We looked for the strain along [111] under uniaxial stress that brings the density of GaSb (zinc blende) to 5.574 g/cm³, with a tolerance of 0.010 g/cm³, using PET-OMAD-S in UPET. The runs were limited to -3, -1.5, 0, +1.5 and +3 %, so no other settings were available to us.

The run at +1.5 % comes out at 5.527 g/cm³. So far the value is too low. We know that stretching a crystal usually lowers its density, so the next step was -1.5 %, which gave 5.625 g/cm³. A straight line through the last two runs reaches the target at about +0.1 %. The nearest setting we can use is 0 %, and it gives 5.576 g/cm³. The result at 0 %, 5.576 g/cm³, is within the tolerance, so 0 % is our answer. The search took three runs.

The table that follows gives each of these runs in the order they were performed.

| strain (%) | density (g/cm³) |
|---|---|
| 1.5 | 5.527 |
| -1.5 | 5.625 |
| 0 | 5.576 |